# Which share of Ge replaced by Si gives Ge (P4_32_12) the wanted lattice parameter c

Calculations with r2SCAN in the unnamed plane-wave code determine at which share of Ge replaced by Si the lattice parameter c of Ge (P4_32_12) reaches 6.8982 Å, to within 0.0100 Å. Calculations are available only at 0, 33.3, 50, 75 and 100 %.

The search starts at 50 %, which gives 6.9323 Å. Above the target, and with one run the way to go is unclear. The run at 0 % gives 7.1014 Å.

The change went the wrong way, so the next run is at 100 %, on the opposite side, yielding 6.8574 Å. By a linear estimate the target lies at about 83 %. The run at 75 %, the nearest setting, gives 6.8779 Å. No setting meets the tolerance. The results for 50 % and 75 % bracket the target of 6.8982 Å, but neither lies within tolerance. The closest is 75 %, at 6.8779 Å. A straight line between the two results reaches 6.8982 Å at about 66 %.